Tuning the density of states near the Fermi level of NbVN2 (P-6m2) through the thickness of a film with (11-20) faces

The aim of this part of the work was to locate the thickness of a film with (11-20) faces for which the density of states near the Fermi level of NbVN2 (P-6m2) equals 0.862 states/eV per atom within a tolerance of 0.010 states/eV per atom. The calculations were carried out with PBEsol in GPAW 26.7.0 with local orbitals. Since runs are possible only at 4.3, 5.7, 7.2 and 8.6 Å, the answer is restricted to these values.

Starting at 8.6 Å, we obtain 0.571 states/eV per atom. The opening run used an extreme setting and fell short of the target. This left settings on only one side to test, so 7.2 Å was tried next and yielded 0.689 states/eV per atom.

Although the change went the right way, it was too small, and the next calculation was therefore made further on, at 5.7 Å. It yields 0.834 states/eV per atom. Because the value moved towards the target but fell short, we went on to 4.3 Å, where the calculation yields 0.865 states/eV per atom. This is close enough to the target of 0.862 states/eV per atom to fall within the tolerance, which ended the search.